**Choice of biaxial strain in the (110) plane to reach a specified density for Al2NiRu (P4/mmm)**

This section determines, by PBEsol calculations in VASP, the biaxial strain in the (110) plane that brings the density of Al2NiRu (P4/mmm) to 7.290 g/cm³ with a tolerance of 0.020 g/cm³. Only the settings -2, -1, 0, +1 and +2 % are available for these runs.

Run one is made at +1 % and gives 6.985 g/cm³. It is known that stretching a crystal usually lowers its density. With the present value too low, the search therefore moves to 0 %, which returns 7.083 g/cm³. The last two points, joined by a straight line, meet the target at around -2.1 %. Taking the nearest available setting, -2 %, the result is 7.285 g/cm³. This is within tolerance of the target, so the search ends here.

The runs described above are listed in the table below in the order in which they were carried out.

\begin{tabular}{lr}
\hline
strain (\%) & density (g/cm³) \\
\hline
1 & 6.985 \\
0 & 7.083 \\
-2 & 7.285 \\
\hline
\end{tabular}